## Searching crystals that contain terbium for a target formation energy

Among 13 crystals that contain terbium, we want the one whose formation energy lies within 0.0400 eV/atom of -0.7300 eV/atom. We calculate the formation energy for one candidate at a time with PBEsol, using VASP. The table below gives the known mean atomic mass of each candidate.

| candidate | mean atomic mass (u) |
|---|---|
| TbLuFe4 (F-43m) | 92.88 |
| TbInAu2 (Heusler) | 166.92 |
| LaTbFe4 (F-43m) | 86.87 |
| TbZn2In (Heusler) | 101.13 |
| TbZn2Ga (Heusler) | 89.85 |
| TbZn2Al (Heusler) | 79.17 |
| LiTbPb (half-Heusler) | 124.36 |
| TbNiSb (half-Heusler) | 113.13 |
| TbLuMn4 (F-43m) | 92.28 |
| TbBi (rock salt) | 183.95 |
| TbLuCr4 (F-43m) | 90.31 |
| TbZn2Ge (Heusler) | 90.58 |
| TbGaAs (P-6m2) | 101.19 |

In earlier results for crystals that contain terbium, candidates with a higher mean atomic mass mostly showed a lower formation energy. That trend guides the selection here. First up is TbLuFe4, with a calculated formation energy of -0.1388 eV/atom. Since the value is too high, the next choice is LiTbPb, whose mean atomic mass of 124.36 u is higher. It yields -0.2969 eV/atom. That is above the target, so the next candidate should have a higher mean atomic mass: TbInAu2, whose mean atomic mass is 166.92 u. It gives -0.7068 eV/atom. This crystal falls within the tolerance of the target, so the search ends with it.